### Mean nearest-neighbour distance of MgZn2O3 (P6_3mc) as a function of pressure

Calculations with PW91, carried out in SIESTA, are used to find the pressure that brings the mean nearest-neighbour distance of MgZn2O3 (P6_3mc) to 1.962 Å, within 0.003 Å. The data cover the settings 0, 3, 6 and 12 GPa and no others.

The first run, at 0 GPa, gives 1.992 Å. So far the result is too high, and pressure usually brings the atoms closer together. The search therefore moves to 3 GPa, which gives 1.977 Å. Drawing a straight line through the two latest results puts the target near 6.0 GPa. At 6 GPa, the nearest setting, the result is 1.964 Å. That result meets the target of 1.962 Å within the tolerance, so no further runs are needed.